Calculations with rev-vdW-DF2 in Quantum ESPRESSO 7.5, one candidate at a time, are used to find which of 9 crystals that contain germanium has a density of 6.231 g/cm³, within 0.100 g/cm³. The following table gives the known mean atomic mass of each candidate.

```
candidate   structure  mean atomic mass (u)
Ge4Te2SeS      P2_1/m                    82
SiGe2PbTe5       P3m1                   113
GeF2           rutile                    37
GePbH8           Amm2                    29
GePbI2F2         R-3m                    95
MgGe2          rutile                    57
GeSnSeS        P2_1/m                    76
Ga2Ge3Te6         R3m                   102
GaGe2BiTe5       P3m1                   118
```

Among crystals that contain germanium, a higher mean atomic mass mostly goes with a higher density, according to earlier results. This helps us choose the next candidate.

For the first candidate, GePbH8, we obtain a density of 4.583 g/cm³. The value falls short, which points to a crystal with a higher mean atomic mass. For GeSnSeS (mean atomic mass 76 u) the calculation yields 5.190 g/cm³. The result is below the target. The next candidate should have a higher mean atomic mass, so we take SiGe2PbTe5 (113 u) and obtain 6.500 g/cm³. From a straight line through the last two results we estimate a mean atomic mass of 105 u. The nearest candidate left is Ga2Ge3Te6, with 102 u, giving 6.249 g/cm³. Since this crystal meets the target, the search is finished after four runs.